HfC (rock salt): setting the lattice parameter a by share of C replaced by N

Using SIESTA 5.4.2 with PBE, we look for the share of C replaced by N at which the lattice parameter a of HfC (rock salt) comes to 4.55 Å, to within 0.01 Å. Runs are possible only at 0, 25, 50, 75 and 100 %.

The search begins at 25 %, with a result of 4.63 Å.

That is too high, and one run does not show which way to go, so a second run follows at 50 %. It gives 4.60 Å.

From the last two results, a straight line suggests roughly 92 %. The nearest choice is 100 %, which gives 4.55 Å.

This falls within the tolerance, so the search for 4.55 Å ends with three runs.